Among 13 crystals that contain palladium, we seek one whose mean nearest-neighbour distance is 2.645 Å within 0.020 Å, calculating candidates one by one with PBEsol in VASP 6.6.1.

The mean atomic mass of each candidate is already known and listed below.

```
candidate      structure  mean atomic mass (u)
NiPd3               C2/c                    94
Co3Pd2            I4/mmm                    78
PdSbSe             P2_13                   102
ZnHg2Pd             Pmm2                   143
SrPd2BiP            I4mm                   108
NiPdPt2Ir4Si8         Cm                    97
Cu2PdSn          Heusler                    88
PdSn           NiAs type                   113
InPd2Sn           P4/mmm                   112
Sr2PdTeO6           I4/m                    51
Ag2Pd7Sn3           P3m1                   110
Mn2CoPdGe2         P-6m2                    70
Pd2Ir3RuSi3         Amm2                   108
```

The choice is guided by earlier results for crystals that contain palladium: in these, a higher mean atomic mass mostly comes with a larger mean nearest-neighbour distance. Ag2Pd7Sn3 comes first and gives 2.715 Å. With the result above the target, the search moves to a lower mean atomic mass and takes PdSbSe (102 u), which gives 2.614 Å. The value is too low, which points to a higher mean atomic mass. The next candidate, SrPd2BiP at 108 u, gives 2.649 Å. This crystal is the one sought, which ends the search after three runs.